**Finding a crystal with a given volume per atom among crystals of space group P3m1 that contain selenium**

The task: find one of 11 crystals of space group P3m1 that contain selenium whose volume per atom is 24.790 Å³, within 0.700 Å³. We calculate candidates one by one with PET-MAD-S 1.6 in UPET 0.3.1.

For all candidates the mean atomic mass is known in advance. Here it is:

```
candidate,mean atomic mass (u)
HgPbTeSe,153.59
Zn4SeS3,54.58
MgCd3SeS3,67.09
ZnPbTeSe,119.79
Hg4Se3S,133.92
Zn2Pb2TeSe2S,107.85
Cd2HgTe2Se,126.60
MgCd5Se6,88.35
CdPbTeSe,131.55
Hg3Pb3Te4Se2,157.64
Zn2Be2SeS3,40.49
```

Among crystals of space group P3m1 that contain selenium, a higher mean atomic mass mostly goes with a larger volume per atom, as earlier results show. This guides our next pick.

We start with Hg3Pb3Te4Se2. The result is 38.907 Å³.

We need a lower value, so we move to a lower mean atomic mass. MgCd3SeS3 has 67.09 u and gives 25.517 Å³.

The last two results give a linear estimate: a mean atomic mass of about 62.17 u. We take Zn4SeS3, at 54.58 u, as the nearest remaining candidate. It gives 20.361 Å³.

The search ends here without a match. The results so far and the search rule place the wanted mean atomic mass between 54.58 u and 67.09 u. No untried candidate falls in that range. The closest result is that of MgCd3SeS3, with 25.517 Å³.